At which pressure does the volume per atom of LiF (rock salt) come to 7.60 Å³, within 0.06 Å³? r2SCAN+D3(BJ) calculations in GPAW were used to find out. The available runs covered 0, 5, 10, 15 and 20 GPa, and nothing in between or beyond.

The search started at 0 GPa, which gave 8.03 Å³.

Because pressure lowers the volume per atom, and because the value so far was too high, the search continued with 10 GPa. This run gave 7.24 Å³.

The last two runs, joined by a straight line, indicated about 5.4 GPa. At 5 GPa, the closest available, the result was 7.58 Å³.

The tolerance was met, and the search ended here.